This section searches for the biaxial strain in the (001) plane at which Zn2SeS (P-4m2) has a density of 4.55 g/cm³, within 0.01 g/cm³. The runs use Stillinger-Weber in LAMMPS. At present, the runs are limited to 0, +1, +2 and +3 %.

A first calculation at 0 % yields 4.67 g/cm³.

So far the result is too high, and stretching a crystal usually lowers its density. This points to +1 % as the next setting. It gives 4.63 g/cm³.

By a linear estimate from the last two runs, the target lies at about +3.0 %. Running at +3 %, the nearest available setting, gives 4.55 g/cm³.

Since this lies within the tolerance of the target, no further runs are needed.